## Searching crystals of three elements for one with the wanted minimum direct gap

I went looking among 15 crystals of three elements for one with a minimum direct gap of 2.51 eV (tolerance 0.10 eV), running GPAW 26.7.0 with local orbitals with LDA on one candidate after another. The crystal structures I started from were relaxed with r2SCAN.

The table below gives the mean atomic mass of each candidate, known before the search.

```
candidate	structure	mean atomic mass (u)
MgZnSe2	Cm	61.91
ZnCdTe2	Cm	108.25
GaAlAs2	I-42d	61.64
ZnCdSe2	Cm	83.93
Al5Ga3As8	P1	58.97
BaSrSn	half-Heusler	114.55
Be2SeS	P-4m2	32.26
Ca2SeS	P-4m2	47.80
Mg2SeS	R-3m	39.91
VTl3Se4	I-43m	122.50
Mg2TeSe	P-4m2	63.80
Pb2SeS	P-4m2	131.36
AlGa2As3	P3m1	65.20
Si4GeSn	P3m1	50.61
Mg2SeS	I-42d	39.91
```

I chose with one rule in mind: for crystals of three elements, earlier results show the mean atomic mass and the minimum direct gap mostly move in opposite directions, so a higher mean atomic mass points to a smaller minimum direct gap.

For MgZnSe2, my first calculation, I got 1.70 eV.

Too low. Next I took Mg2SeS (R-3m), whose mean atomic mass is lower (39.91 u), and got 2.51 eV.

So this is the crystal I was looking for, and I stopped after two runs.